At which share of Ti replaced by Sn does the lattice parameter a of MgTi2O5 (Cmcm) reach 3.76 Å, within 0.01 Å? I answer this with SevenNet-l3i5 calculations in SevenNet. The settings I can compute are limited to 0, 25, 50, 75 and 100 %.

Run one, at 50 %: 3.88 Å. Too high so far. I probe 100 % to see which way the value moves, and obtain 4.00 Å.

That moved away from the target. The next run is on the other side, at 25 %, and gives 3.82 Å. A straight line through the last two runs reaches the target at about 0 %. The nearest available setting is 0 %, which gives 3.76 Å. This meets the target within the tolerance, which ends the search after four runs.